### Looking through crystals of four elements for the right minimum direct gap

The question was which of 13 crystals of four elements had a minimum direct gap of 1.4 eV, within 0.1 eV. We calculated the minimum direct gap one candidate at a time, with HSEsol in VASP. The structures we used had already been relaxed with PBE, a different method from the one used here.

The table below gave the mean atomic mass of each candidate, known before the search started.

```
candidate	structure	mean atomic mass (u)
NaLaTi2O6	Cmmm	35
Ba2HfTiO6	Amm2	60
Li4SiGeSe6	Cm	50
Sc2AlInN4	Cmmm	36
ZnPbSeS	Pmm2	96
LuScSi2O7	C2	35
CsScTeSe	Pmm2	96
Hg2Pb3Se2S3	R3m	128
Ag2SnPbI6	P4/m	130
ZrFe2PbO6	R3	51
TaNb2VO10	Pm	41
HfTiPb2O6	Fm-3m	74
TiGe2SnO6	Pmm2	41
```

Earlier work on crystals of four elements had shown that a higher mean atomic mass mostly meant a smaller minimum direct gap, so we chose accordingly.

The search began with Li4SiGeSe6, at 2.7 eV. With the result above the target, we chose HfTiPb2O6, which had a higher mean atomic mass at 74 u, and got 4.0 eV. This time the rule of thumb failed. HfTiPb2O6 took us further from the target, so the mean atomic mass was not all that counted. We kept going. To bring the value down, the next pick had a higher mean atomic mass. It was Ag2SnPbI6, whose mean atomic mass was 130 u, and the result was 1.4 eV. So this crystal was the one, and the search ended.